### A crystal with a target formation energy among crystals of space group P3m1 that contain lead

Here 16 crystals of space group P3m1 that contain lead are screened for a formation energy of -0.1455 eV/atom, within 0.0300 eV/atom. The formation energy of each candidate is computed separately with PET-OMat-S in UPET. For each candidate, the mean nearest-neighbour distance is available from earlier calculations. The table that follows gives these values.

```json
[
  {"candidate": "Cd2Pb2SeS3", "mean nearest-neighbour distance (Å)": 2.69},
  {"candidate": "Sn2PbTe2Se", "mean nearest-neighbour distance (Å)": 3.09},
  {"candidate": "K3NaPb8", "mean nearest-neighbour distance (Å)": 3.49},
  {"candidate": "MgSnPbS3", "mean nearest-neighbour distance (Å)": 2.80},
  {"candidate": "Si6Ge7Pb2C", "mean nearest-neighbour distance (Å)": 2.38},
  {"candidate": "HgPb5TeSe5", "mean nearest-neighbour distance (Å)": 3.00},
  {"candidate": "VGe2Pb", "mean nearest-neighbour distance (Å)": 2.65},
  {"candidate": "Si7PbC8", "mean nearest-neighbour distance (Å)": 1.91},
  {"candidate": "Si4Ge5Pb2C", "mean nearest-neighbour distance (Å)": 2.38},
  {"candidate": "ZnPbTe2", "mean nearest-neighbour distance (Å)": 2.82},
  {"candidate": "KNaPb7", "mean nearest-neighbour distance (Å)": 3.39},
  {"candidate": "Fe6Si3SnPb2", "mean nearest-neighbour distance (Å)": 2.45},
  {"candidate": "HgPbS2", "mean nearest-neighbour distance (Å)": 2.67},
  {"candidate": "Ge7Pb", "mean nearest-neighbour distance (Å)": 2.54},
  {"candidate": "Hg5PbS6", "mean nearest-neighbour distance (Å)": 2.61},
  {"candidate": "Hg2Pb4SeS5", "mean nearest-neighbour distance (Å)": 2.75}
]
```

Among crystals of space group P3m1 that contain lead, a larger mean nearest-neighbour distance mostly goes with a lower formation energy, as earlier results show. The search uses this to choose the next candidate.

The search starts with KNaPb7, which gives -0.0814 eV/atom. The result is above the target. The next candidate, K3NaPb8, has a larger mean nearest-neighbour distance of 3.49 Å and gives -0.1510 eV/atom. The result meets the target of -0.1455 eV/atom within the tolerance. This crystal is the one sought, and the search ends after two runs.